### Screening crystals that contain oxygen by effective electron mass

Among 11 crystals that contain oxygen, we looked for one with an effective electron mass of 0.59 mₑ, allowing 0.02 mₑ, and evaluated the candidates one by one with PBE+D3(BJ) in VASP 6.6.1. The crystal structures had been relaxed beforehand with PBEsol. The band gap of every candidate is available from earlier calculations and is collected here.

| candidate | structure | band gap (eV) |
|---|---|---|
| KLaSn2O6 | P4/mmm | 1.5 |
| K5AuI2O2 | Pbam | 2.1 |
| LiCd5O3F5 | R3m | 0.9 |
| SiGe2SnO8 | Imm2 | 1.8 |
| ZnCdSiO4 | Imma | 1.2 |
| LiAgCO3 | Cc | 2.1 |
| Li3AlGa2SO5 | P1 | 3.2 |
| InGaZnO4 | R3m | 1.3 |
| MgZnO2 | Cm | 2.0 |
| CdSn5O6 | Cm | 0.5 |
| LaAl2BiO6 | P4/nbm | 3.0 |

For crystals that contain oxygen, earlier results show a larger effective electron mass mostly where the band gap is larger, so this trend guides the search. The first candidate is CdSn5O6, whose effective electron mass comes out as 0.27 mₑ. The result is under the target, so the next choice was SiGe2SnO8, with its larger band gap of 1.8 eV. It gives 0.25 mₑ. Against the rule of thumb, SiGe2SnO8 took the value further from the target, which shows that the band gap alone does not decide the outcome. The search went on. Since the result is too low, we chose LaAl2BiO6, whose band gap is larger at 3.0 eV, and obtained 0.59 mₑ. That is close enough to the target, 0.59 mₑ, and the search ends with this crystal after three runs.